### A search of crystals of space group I4/mmm that contain aluminium for a given density

The search covers 11 crystals of space group I4/mmm that contain aluminium for a density of 1.23 g/cm³ ± 0.10 g/cm³. Each candidate is calculated separately with PET-MAD-S 1.6 in UPET. The candidates, with their known mean atomic mass:

```
candidate,mean atomic mass (u)
LaAl8Cu4,47
ScAl8Cu4,40
Ta2Nb2Al10CuAg,62
HfAl3,65
Al3In,49
VAl3,33
Li3Al,12
ZrAl3,43
YAl8Cu4,43
Sc2AlN3,26
LuAl8Cu4,50
```

Earlier results for crystals of space group I4/mmm that contain aluminium show that those with a higher mean atomic mass mostly have a higher density. This guides the choice of the next candidate. First run: Ta2Nb2Al10CuAg, giving 6.50 g/cm³. To bring the value down, Li3Al (mean atomic mass 12 u, so lower) is tried: 1.17 g/cm³. The result lies within the tolerance, so the search stops at this crystal.